We look for the share of Mg replaced by Cd that brings the lattice parameter c of Mg3Zn5O8 (Pm) to 10.76 Å, within 0.03 Å, using AM05 calculations in SIESTA 5.4.2. We can compute the crystal only at 0, 33.3, 66.7 and 100 %.

A first calculation at 0 % yields 10.70 Å.

The search starts at an extreme setting, and the value there is too low. That leaves only one direction to go. Setting 33.3 % comes next and yields 10.86 Å. The target of 10.76 Å falls in the gap between neighbouring settings 0 % and 33.3 %, and both results miss it by more than the tolerance. The search therefore settles on the nearer one, 0 %, with 10.70 Å, and notes that a straight line between the two results meets the target at about 12 %.